## A search over crystals with the fcc structure for a set elastic constant C44

Which crystal has an elastic constant C44 of 196.5 GPa, within 7.0 GPa? There are 12 crystals with the fcc structure to choose from. We calculate the elastic constant C44 for one at a time, with PBE+rVV10L in VASP. Earlier calculations give the volume per atom of each candidate. They are listed below.

| candidate | volume per atom (Å³) |
|---|---|
| Pt | 15.455 |
| Sn | 27.511 |
| Cu | 11.811 |
| Au | 17.665 |
| Ru | 13.704 |
| Ge | 19.564 |
| Rh | 13.885 |
| Co | 10.769 |
| Fe | 10.438 |
| Ag | 17.378 |
| Pd | 15.055 |
| Ni | 10.741 |

Earlier results for crystals with the fcc structure show that those with a larger volume per atom mostly have a lower elastic constant C44. We use this to choose the next candidate. We start with Pt. The result is 69.7 GPa. Too low. We move to a smaller volume per atom and choose Fe (10.438 Å³). This gives 192.3 GPa. This crystal is the one we were looking for.